## Picking one of the crystals that contain tin by its band gap on the k-point mesh

Which of these 12 crystals that contain tin has a band gap on the k-point mesh of 2.73 eV, within 0.10 eV? To find out, I calculate the band gap on the k-point mesh for one candidate at a time with PBE+U in VASP 6.6.1. Zero stands for any gap under 0.1 eV. Earlier calculations give the formation energy for every candidate, as follows:

| candidate | formation energy (eV/atom) |
|---|---|
| NaVSnO4 (Pmc2_1) | -2.22 |
| V7SnO12 (P1) | -2.32 |
| Gd3CuSnS7 (P6_3) | -1.70 |
| KMnSnF7 (Cmcm) | -2.96 |
| Gd3Co6Sn5 (Immm) | -0.32 |
| Mn2SnPb2O8 (C2) | -1.48 |
| Eu2DyFe6Sn5 (Immm) | -0.17 |
| LiNi2SnF9 (Cccm) | -2.56 |
| EuHgSnSe4 (Ama2) | -1.05 |
| Sr6Mn3SnO14 (Amm2) | -2.62 |
| Co2Sn3O8 (R-3m) | -1.44 |
| NiSnOF5 (C2/m) | -2.17 |

The choice was guided by earlier results for crystals that contain tin, where those with a higher formation energy mostly had a smaller band gap on the k-point mesh.

I started with Gd3Co6Sn5, which gave 0.00 eV. That is too low, so the next candidate has a lower formation energy: LiNi2SnF9, with -2.56 eV/atom. It gave 2.64 eV. Since that is close enough to 2.73 eV, this crystal is the one the search was meant to find, and the search ends after two runs.